Among 13 crystals that contain calcium, one with an effective hole mass of 0.4 mₑ, within 0.1 mₑ, is sought. Candidates are calculated one at a time with PBE in Quantum ESPRESSO 7.5. Earlier calculations give the minimum direct gap of each candidate:

| candidate | minimum direct gap (eV) |
|---|---|
| CaYGaO4 (I4mm) | 4.3 |
| Ca3Sc2N4 (C2/c) | 2.4 |
| Na2Ca6BiSbO12 (R-3) | 2.3 |
| CaPbO2 (Pmma) | 1.6 |
| SrCaHf2O6 (I-42m) | 4.3 |
| Ca2PI (R-3m) | 1.9 |
| Ca2ZrTiO6 (Fm-3m) | 2.5 |
| CaMg2N2 (P-3m1) | 2.0 |
| CaZnCdS3 (P3m1) | 1.5 |
| SrCaZr2O6 (Cmmm) | 3.4 |
| CaZrAl2O6 (P4/mmm) | 2.4 |
| CaZrAl2O6 (R32) | 3.7 |
| BaCaTi2O6 (Amm2) | 2.7 |

For crystals that contain calcium, earlier results link a larger minimum direct gap to a larger effective hole mass in most cases, which guides the choice of candidate. The first candidate is Na2Ca6BiSbO12, with an effective hole mass of 2.5 mₑ. This is more than the target, which points toward a smaller minimum direct gap. CaPbO2, with 1.6 eV, gives 0.4 mₑ. This is the crystal that was looked for, and the search ends.